The mean nearest-neighbour distance of crystals of space group I-4m2 that contain antimony and the search for a target value

Here, 14 crystals of space group I-4m2 that contain antimony are candidates. One of them should have a mean nearest-neighbour distance of 2.73 Å, within 0.01 Å. The candidates are calculated one by one with SevenNet-l3i5, using SevenNet 0.13.0. The candidates are listed below, with their known mean atomic mass.

\begin{tabular}{lr}
\hline
candidate & mean atomic mass (u) \\
\hline
Al2InSb3 & 89 \\
AlGa2Sb3 & 89 \\
Ga3Sb2As & 88 \\
Ga3SbAs2 & 80 \\
Al2GaSbAs2 & 66 \\
In3SbP2 & 88 \\
Al2BSb3 & 72 \\
AlGa2SbAs2 & 73 \\
Sc2Ga2SbN5 & 42 \\
GeSb2Te4 & 118 \\
Al2InSbAs2 & 73 \\
In3Sb2As & 110 \\
GaGeSbS4 & 56 \\
AlGa4SbAs4 & 73 \\
\hline
\end{tabular}

Earlier results for crystals of space group I-4m2 that contain antimony show that those with a higher mean atomic mass mostly have a larger mean nearest-neighbour distance. This is used to guide the choice. The first candidate is AlGa4SbAs4. Its mean nearest-neighbour distance comes out as 2.51 Å. This is too low. So a crystal with a higher mean atomic mass is taken next: Al2InSb3, with 89 u. It gives 2.73 Å. With this crystal, the search is complete after two runs.